How I found the biaxial strain in the (0001) plane for a chosen density in SiO2 (P3_221)

To find the biaxial strain in the (0001) plane that brings the density of SiO2 (P3_221) to 2.817 g/cm³ (within 0.010 g/cm³), I ran a series of non-SCC DFTB calculations in DFTB+. Keep in mind that I can only compute at -2, -1, 0, +1 and +2 %.

I started at 0 % and got 2.705 g/cm³. At this point the value is too low. Since stretching a crystal usually lowers its density, I moved to -2 %, which gave 2.814 g/cm³. That meets the target within the tolerance, after two runs.